**Crystals of two elements screened by minimum direct gap**

With PBE+D4 in VASP 6.6.1, 9 crystals of two elements are calculated one at a time until a minimum direct gap within 0.100 eV of 5.834 eV is found. Geometries were taken from a prior relaxation with PBE+D3(BJ). The candidates with their known mean atomic mass are as follows.

```
candidate        mean atomic mass (u)
P2Se3 (P2_1/c)                  59.77
H2O (Cmc2_1)                     6.00
GaS (P-6m2)                     50.89
Sb2Se3 (Pnma)                   96.09
As2Se3 (P2_1/c)                 77.35
CdBr2 (P6_3mc)                  90.74
AlBr3 (C2/m)                    66.67
GaSe (P6_3/mmc)                 74.35
As2Se3 (C2/m)                   77.35
```

The choice is guided by earlier results for crystals of two elements: in most of them, a higher mean atomic mass is accompanied by a smaller minimum direct gap.

Candidate 1: GaSe. Result: 0.841 eV.

Too low. Moving to a lower mean atomic mass, the search takes H2O, whose mean atomic mass is 6.00 u, and obtains 5.776 eV.

This is the crystal that was sought, and the search ends.